The following runs, performed with rev-vdW-DF2 in VASP, seek the strain along [010] under uniaxial stress that brings the uniaxial stress of Ge4Se3S (P2_1) to -0.53 GPa, with a tolerance of 0.05 GPa. Calculations are available only at the following settings: -2.4, -1.2, +1.2 and +2.4 %.

At +1.2 %, the initial calculation yields 0.27 GPa.

So far the result is too high. It is known that more stretching needs more tensile stress. The search therefore moves to -1.2 %, which yields -0.26 GPa.

Linear estimation from the two latest results suggests a setting of about -2.4 %. The nearest one available, -2.4 %, returns -0.54 GPa.

This lies within the tolerance around the target of -0.53 GPa, and the search ends after three runs.